This work finds, by PBE+D3(BJ) calculations with the unnamed code, the biaxial strain in the (110) plane for which the electronic permittivity of AuBr (I4_1/amd) equals 5.626 to within 0.005. The accessible settings are limited to -1, 0, +1 and +2 %.

Starting from +2 %, the result is 5.586. Here the first setting, taken from one end of the range, gave too low a result. Consequently, the search moves to 0 %, which gives 5.659. Following a straight line through the latest pair of runs points to roughly +0.9 %. The calculation at +1 % returns 5.624. This value is within the tolerance, and the search stops here after three runs.